For KCl (rock salt), the volume per atom is to reach 30.88 Å³, within 0.07 Å³. The biaxial strain in the (110) plane needed for this is found with PBEsol calculations in Quantum ESPRESSO. The calculations cover only the settings -2, -1, 0, +1 and +2 %.

Starting at 0 %, the value is 30.12 Å³.

The next run uses +2 % and gives 30.85 Å³. This choice follows from the last result, which was too low, and from the fact that stretching a crystal usually gives it more volume. That is within the tolerance, so no further run is needed.